Question: at what share of N replaced by C is the lattice parameter a of ScIn3N4 (Pm) equal to 5.694 Å, within 0.002 Å? Method: MACE-MPA-0 calculations with MACE. Keep in mind that runs can be done at 0, 6.25, 12.5 and 25 % and nowhere in between.

Start with 12.5 %: the result is 5.718 Å.

The result lies above the target. A second run at 6.25 % shows which way to go: it gives 5.709 Å.

Right direction, but not far enough. The next run, at 0 %, gives 5.693 Å.

5.693 Å at 0 % meets the target. In total we needed three runs.